Which of 14 crystals that contain selenium has a band gap of 2.5 eV, within 0.1 eV? I calculate the band gap with PBEsol+D3(BJ) in GPAW 26.7.0, one candidate at a time. For the structures, I used the result of a relaxation with r2SCAN done before these runs.

The mean atomic mass of all candidates is known beforehand. It is given in the following table.

```
candidate           mean atomic mass (u)
CdCu2GeSe4 (I-42m)                    79
SnSe2 (C222_1)                        92
Sr2Au2SeSF2 (P4mm)                    90
GaIn2Te2Se (Immm)                    106
ZnBeSe2 (I-42d)                       58
CdSnSe (Cmme)                        103
Zn3CdTeSe2S (Pmm2)                    78
Mg4BeSe5 (I-4)                        50
Cd6Te2Se3S (P3m1)                    100
Sn2SeS3 (C2)                          69
Zn5HgSe6 (Pm)                         83
Zn4Te2SeS (P-42m)                     78
InCuSe2 (I-42d)                       84
MgZnSeS (Cc)                          50
```

The choice follows what earlier results show for crystals that contain selenium, namely that the band gap tends to fall as the mean atomic mass rises.

I start with Zn5HgSe6, which gives 0.6 eV. That is too low, so I take a crystal with a lower mean atomic mass next: Mg4BeSe5, whose mean atomic mass is 50 u. It gives 2.5 eV. The result lies within the tolerance, so this crystal is the one sought.